We sought, among 16 crystals of space group Fm-3m, a crystal with a minimum direct gap of 3.399 eV, within 0.300 eV. The minimum direct gap was calculated for one candidate at a time with GLLB-SC in GPAW. The structures employed here were taken from earlier relaxations performed with PBE. Known values of mean atomic mass for the candidates are collected in the table below.

| candidate | mean atomic mass (u) |
|---|---|
| Cs3Sb | 130.1 |
| Cs2NaYCl6 | 59.0 |
| Ba2TiSnO6 | 53.7 |
| K2AlAgCl6 | 42.6 |
| Cs2SnCl6 | 66.4 |
| Cs2PtBr6 | 104.5 |
| Ca2SbPO6 | 32.9 |
| Cs2InAgCl6 | 70.1 |
| BaTi2PbO6 | 53.6 |
| Cs2YAgCl6 | 67.5 |
| Cs2RbYCl6 | 65.3 |
| Rb2SnCl6 | 55.8 |
| Tl3PBr6 | 112.4 |
| Sr2TaAlO6 | 47.9 |
| MgZrF6 | 28.7 |
| Rb2TeBr6 | 86.4 |

For crystals of space group Fm-3m, earlier calculations indicate that the minimum direct gap is mostly smaller where the mean atomic mass is higher. This relation informed the order in which candidates were examined.

1. The first candidate is Cs2PtBr6, for which the minimum direct gap comes out at 2.675 eV.
2. Being below the target, this result points to a lower mean atomic mass. Rb2TeBr6, with 86.4 u, was therefore calculated next and gives 3.530 eV.

This crystal meets the requirement, and no further candidates were examined.